### Finding the biaxial strain in the (001) plane at which CoSi (P2_13) reaches a target minimum optical phonon frequency

We want the biaxial strain in the (001) plane at which CoSi (P2_13) has a minimum optical phonon frequency of 195.1 cm⁻¹, give or take 1.0 cm⁻¹. To find it we run PET-MAD-S 1.6 calculations with UPET 0.3.1. What we have to work with is a fixed set of settings, namely -3, -2, -1 and 0 %.

Beginning at -2 %, the result is 197.1 cm⁻¹. That is too high, and from a single run we can't tell which way to move, so the second run goes at -3 %. It gives 198.9 cm⁻¹. From the last two runs, a straight line suggests about -0.9 %. So -1 % is next, being the nearest we have, and it comes out at 191.5 cm⁻¹. Neither neighbouring setting does the job. The result for -2 % and the one for -1 % bracket the target of 195.1 cm⁻¹, but both are outside the tolerance, so the search stops without a match. The nearer one is -2 %, at 197.1 cm⁻¹, and interpolating linearly between them puts the target at about -1.6 %.